The task is to find which of 12 aluminium vacancies in crystals that contain phosphorus has a defect formation energy of 3.71 eV, within 0.08 eV. The defect formation energy is calculated with MACE-MPA-0+D3(BJ) in MACE 0.3.16, one candidate at a time. Previous calculations provide the maximum shift of a host atom for all candidates. They are shown in the table that follows.

```
candidate,crystal structure,defect,max. shift of a host atom (Å)
Al4Ga2As5P,Cm,"Al vacancy (site 4 of 4), cell of 35 atoms",0.4
Al2InP3,Imm2,"Al vacancy, cell of 29 atoms",0.2
AlP,wurtzite,"Al vacancy, cell of 35 atoms",0.2
AlInSbP,R3m,"Al vacancy, cell of 27 atoms",0.4
Al5AsP4,R3m,"Al vacancy (site 2 of 5), cell of 69 atoms",0.5
Al5SbAs3P,Cm,"Al vacancy (next to 1 As, 1 P and 2 Sb), cell of 29 atoms",0.5
AlInAsP,P3m1,"Al vacancy, cell of 35 atoms",0.6
Al2GaAs2P,Cm,"Al vacancy (next to 2 As and 2 P), cell of 35 atoms",0.5
Al3As2P,P3m1,"Al vacancy (next to 4 As), cell of 23 atoms",0.4
Al5As4P,R3m,"Al vacancy (site 5 of 5), cell of 29 atoms",0.3
GaAlP2,P3m1,"Al vacancy (site 2 of 3), cell of 35 atoms",0.3
AlIn3SbP3,R3m,"Al vacancy, cell of 31 atoms",0.4
```

In earlier results for aluminium vacancies in crystals that contain phosphorus, the crystals whose maximum shift of a host atom is larger mostly have a defect formation energy that is lower. This trend guides the choice.

We begin with the Al vacancy in Al2GaAs2P and obtain 3.49 eV. Too low. Following the rule of thumb, we choose the Al vacancy in Al4Ga2As5P, whose maximum shift of a host atom of 0.4 Å is smaller, and find 3.58 eV. The value falls short, so we pick the Al vacancy in Al5As4P, whose maximum shift of a host atom is smaller at 0.3 Å. It yields 3.75 eV. The result meets the target of 3.71 eV within the tolerance, and this crystal is the one sought.